I sought, among 10 crystals of space group P2/m that contain sulfur, a crystal with a maximum atomic spin moment of 2.82 μB within 0.06 μB. The maximum atomic spin moment was computed with PBE in VASP 6.6.1, one candidate at a time.

Earlier calculations provide the mean nearest-neighbour distance of every candidate, and I collect them here.

\begin{tabular}{lr}
\hline
candidate & mean nearest-neighbour distance (Å) \\
\hline
NaFe2S4 & 2.37 \\
CrCuWS4 & 2.29 \\
NaCrTeS4 & 2.53 \\
ZrCrAgS4 & 2.49 \\
NaCrWS4 & 2.46 \\
Cr2CuS4 & 2.39 \\
CrAgWS4 & 2.38 \\
Gd4SeSO4 & 2.44 \\
NaCr2S4 & 2.45 \\
NaV2S4 & 2.44 \\
\hline
\end{tabular}

For crystals of space group P2/m that contain sulfur, previous results indicate that the maximum atomic spin moment is mostly larger when the mean nearest-neighbour distance is larger. This tells me which candidate to take next. The search starts with CrCuWS4. Its maximum atomic spin moment is 2.26 μB. The result is below the target. Moving to a larger mean nearest-neighbour distance, I took NaFe2S4, at 2.37 Å, which gives 1.38 μB. With NaFe2S4 the value went the wrong way, against the expected tendency. Clearly the mean nearest-neighbour distance does not settle the matter alone, and the search goes on. Since the value falls short of the target, the next candidate should have a larger mean nearest-neighbour distance. I chose NaV2S4 (2.44 Å) and obtained 0.87 μB. Against the tendency I had assumed, NaV2S4 moves the value away from the target. This shows that the mean nearest-neighbour distance does not determine everything. The search continues. As the value is too low, I went on to ZrCrAgS4, whose mean nearest-neighbour distance of 2.49 Å is larger. The calculation gives 2.82 μB. This is the crystal I was looking for, so the search ends here, after four runs.